## Search over thickness of a film with (11-20) faces for a chosen ionisation energy of Ga2InSbAs2 (P3m1)

Using r2SCAN in the unnamed code, I searched for the thickness of a film with (11-20) faces at which Ga2InSbAs2 (P3m1) has an ionisation energy of 5.01 eV, to within 0.02 eV. Before these calculations I relaxed the structures with PBE. The available runs cover 4.3, 6.4, 8.6 and 10.7 Å and nothing in between.

The run at 6.4 Å comes out at 5.10 eV.
That is too high, and one run does not tell me which way to go, so I try 10.7 Å next. It gives 5.01 eV.
That is within the tolerance, so I ended the search here after two runs.